Matching a wanted band gap within a set of crystals of space group C2/c that contain oxygen

The task is to find, among 9 crystals of space group C2/c that contain oxygen, one whose band gap is 3.27 eV, within 0.10 eV. Candidates are calculated one after another with PBE in GPAW 26.7.0. The crystal structures had been relaxed with PBEsol before these calculations. The mean atomic mass of each candidate is already known and listed below:

\begin{tabular}{lr}
\hline
candidate & mean atomic mass (u) \\
\hline
CsLuC2O6 & 43 \\
Li2HfO3 & 40 \\
SrAl4O7 & 26 \\
In2O3 & 56 \\
InCuW2O8 & 56 \\
TaAlO4 & 45 \\
PdSeO4 & 42 \\
Cu2PbO2 & 73 \\
LuTaO4 & 70 \\
\hline
\end{tabular}

For crystals of space group C2/c that contain oxygen, earlier results show that the band gap is mostly smaller where the mean atomic mass is higher. We let this guide the search.

We start with InCuW2O8. Its band gap comes out as 0.70 eV.

Because the result is too low, Li2HfO3 is calculated next. Its mean atomic mass of 40 u is lower, and it yields 4.43 eV.

Drawing a straight line through the two latest results gives a mean atomic mass of about 45 u. We take TaAlO4, at 45 u the closest of those left, and get 3.32 eV.

The value is within the tolerance, so the search ends with this crystal after three runs.